## Choosing the strain along [0001] under uniaxial stress that gives Si9Ge (R3m) a wanted volume per atom

The question is at which strain along [0001] under uniaxial stress the volume per atom of Si9Ge (R3m) reaches 20.106 Å³, within 0.020 Å³. Calculations with PBEsol in VASP answer it. We can run calculations at the following settings only: -1.6, -0.8, 0, +0.8 and +1.6 %.

The search starts at 0 %. The result is 20.299 Å³. At this point the value is too high. The relevant fact is that stretching a crystal usually gives it more volume. This points to -0.8 % as the next setting. The run gives 20.199 Å³.

A straight line through the last two runs reaches the target at about -1.54 %. The nearest available setting is -1.6 %. It gives 20.098 Å³. This value is close enough to 20.106 Å³. The search ends after three runs.